**Share of Zn replaced by Cu as a means of setting the formation energy of Mg2Zn3CdO6 (Cm)**

The question taken up next concerns Mg2Zn3CdO6 (Cm): which share of Zn replaced by Cu gives it a formation energy of -1.51 eV/atom, to within 0.03 eV/atom? It is settled by calculations with MACE-MPA-0 in MACE. Calculations are available at 0, 33.3, 66.7 and 100 % and at no other settings.

A first calculation is made at 0 % and returns -1.89 eV/atom. Too low a value from the first run, made at the end of the available range, leaves only one direction open. The next run therefore uses 66.7 % and gives -1.51 eV/atom. Since this falls within the tolerance, the search is complete.